Using PBE in VASP 6.6.1, I look for the biaxial strain in the (0001) plane at which the mean nearest-neighbour distance of Si5GeSnC5 (R3) equals 1.9468 Å, within 0.0020 Å. Runs are available at -2, -1, 0, +1 and +2 % and at no other setting.

I begin with 0 %, which yields 1.9591 Å.

The current result is too high. I use the fact that stretching a crystal usually moves its atoms apart to choose the side, and run −1 %. The result is 1.9474 Å.

This meets the target of 1.9468 Å within the tolerance, and the search stops.